## Finding the pressure that gives Mg2GeSnO6 (R3) a desired density

The question addressed here is at which pressure the density of Mg2GeSnO6 (R3) reaches 5.420 g/cm³, within 0.010 g/cm³, and it is answered by PBEsol calculations in the unnamed code. Calculations are available only at 0, 2, 4 and 8 GPa, so the answer can be given only in terms of these settings.

Starting at 0 GPa, the first run returns 5.294 g/cm³. The present value is too low. Given that pressure raises the density, the appropriate step is towards 2 GPa, and the run at that setting returned 5.360 g/cm³. A straight line through the last two runs reaches the target at about 3.8 GPa. The nearest available setting is 4 GPa, which gives 5.423 g/cm³. This falls within the tolerance around the target of 5.420 g/cm³, so the search closes after three runs.

Taken together, the runs of this section appear in the following table in chronological order.

| pressure (GPa) | density (g/cm³) |
|---|---|
| 0 | 5.294 |
| 2 | 5.360 |
| 4 | 5.423 |